Ionisation energy of SrS3 (Aea2) as a function of thickness of a film with (100) faces

For SrS3 (Aea2), the thickness of a film with (100) faces that gives an ionisation energy of 5.32 eV within 0.01 eV is determined with HSE06, using VASP. Runs are restricted to 6.7, 10.1, 13.5 and 16.9 Å.

The first run, at 13.5 Å, gives 5.07 eV. A second run at 16.9 Å is needed, because the first value is too low and one run gives no direction. It yields 5.04 eV.

The search is reversed after a step in the wrong direction, and 6.7 Å is calculated next, giving 5.32 eV. The tolerance is met, and the search is concluded after three runs.